### The mean nearest-neighbour distance of TaVCN (Pmm2) as the strain along [100] under uniaxial stress is varied

At which strain along [100] under uniaxial stress does the mean nearest-neighbour distance of TaVCN (Pmm2) come to 2.1677 Å, within 0.0008 Å? We answered this with MACE-MPA-0 calculations in MACE. Only -1.5, -0.75, 0, +0.75 and +1.5 % are available as settings for the runs.

The run at 0 % gives 2.1631 Å.

The current result is too low. Because stretching a crystal usually moves its atoms apart, the search moved to +1.5 %, which gave 2.1713 Å.

A straight line through the last two runs points to about +0.84 %. The run at +0.75 %, the nearest setting, gives 2.1673 Å.

The target was 2.1677 Å, and this result is within the tolerance. The search ended after three runs.